The question was which of 11 crystals that contain calcium reaches a formation energy of −2.712 eV/atom within 0.100 eV/atom, and we answered it by calculating one candidate at a time with MACE-MPA-0 in MACE 0.3.16. The volume per atom of every candidate is available from earlier calculations and is collected here.

```
candidate	structure	volume per atom (Å³)
Ca2TiReO6	Fm-3m	12.1
CaSe4S	Cmcm	30.8
CaZrTiPbO6	F-43m	13.4
Ca2SiO4	P2_1/c	14.0
K2Ca2BiAs	P4mm	36.5
Ca2CuBiO4	P4/mmm	14.7
Ca3MgCdO5	Imm2	13.1
BaCaTi2O6	Imm2	12.8
CaIn3	Cu3Au type	26.5
BaCaGa4	Pmmm	26.3
CaZn5CdCo5	P3m1	15.1
```

For crystals that contain calcium, earlier results show a higher formation energy mostly where the volume per atom is larger, so this trend guides the search.

Starting with CaSe4S, we obtain −0.478 eV/atom.

The value is above the target, and the next candidate therefore has a smaller volume per atom. For CaZn5CdCo5, with 15.1 Å³, the result is 0.037 eV/atom.

With CaZn5CdCo5 the value moved the wrong way, so the volume per atom is not the only factor at work, and we carried on with the remaining candidates. Since the result is too high, we chose Ca2TiReO6, whose volume per atom is smaller at 12.1 Å³, and obtained −2.663 eV/atom.

This is within the tolerance, so the crystal sought has been found after three runs.